Finding a suitable formation energy among crystals that contain boron

This page records a search among 8 crystals that contain boron for a formation energy of −0.809 eV/atom (tolerance 0.050 eV/atom). Each candidate was calculated individually with rev-vdW-DF2 as implemented in CP2K. Earlier calculations provide the volume per atom for every candidate, as given in the following table.

```
candidate	structure	volume per atom (Å³)
AuBS2	I-42d	16.024
In2B2SbN3	Cm	16.043
Al3In2B3N8	Pm	9.881
HgSnB2C	Pmn2_1	16.163
AlBN2	P-6m2	12.422
AlB3N4	P-43m	7.056
LiBS2	I-42d	14.684
B2Te5	I4/m	27.040
```

For crystals that contain boron, earlier results indicate that the formation energy is mostly higher where the volume per atom is larger. The choice of candidates follows this tendency.

The first candidate is In2B2SbN3, whose formation energy comes out as 0.082 eV/atom. As the result exceeds the target, the search moves to a smaller volume per atom. The next candidate, AlB3N4 (7.056 Å³), yields −1.152 eV/atom. Linear estimate from the last two points: target at a volume per atom of about 9.554 Å³. Closest remaining candidate: Al3In2B3N8, at 9.881 Å³. Result: −0.775 eV/atom. This crystal meets the target within the tolerance and is the one sought.